Target: an ionisation energy of 5.642 eV, within 0.100 eV, among 12 films with (100) faces. Method: HSE06 in VASP 6.6.1, one candidate per run. The structures used here had been relaxed beforehand with a different method, PBEsol.

Earlier calculations give the band gap for every candidate, as the following table shows.

```
candidate      crystal structure                     film  band gap (eV)
RbLiSe(100)               P4/nmm                   16.0 Å          2.967
In5As2P3(100)              I-4m2                    8.4 Å          1.798
Ga2InSb3(100)               Imm2                    8.8 Å          1.252
GeO2(100)               P4_32_12                    5.0 Å          5.286
NaNO2(100)                  Imm2                    8.9 Å          4.202
YVO4(100)               I4_1/amd                   10.7 Å          4.300
GaIn2As3(100)              I-4m2                    6.3 Å          0.810
Al3AsP2(100)                Imm2                    3.9 Å          2.976
ZrGeO4(100)                I-4m2                    7.6 Å          4.472
CdPbS2(100)               Pmn2_1                    3.9 Å          2.149
YbH2(100)                   Pnma                   11.3 Å          4.129
GaInAs2(100)                   –  12 Å, As at the surface          1.639
```

The choice of candidates is guided by a trend seen in earlier results for films with (100) faces: where the band gap is larger, the ionisation energy is mostly higher as well.

The first candidate is YVO4(100), with an ionisation energy of 8.353 eV.

Since the value is too high, the next crystal should have a smaller band gap. The choice is In5As2P3(100), at 1.798 eV, and it yields 5.469 eV.

A straight line through the last two results puts the target at a band gap of about 1.948 eV. Of the remaining candidates, CdPbS2(100) comes nearest (2.149 eV), and it gives 5.582 eV.

The result matches the target of 5.642 eV within the tolerance, and this crystal is the one sought. The search ends after three runs.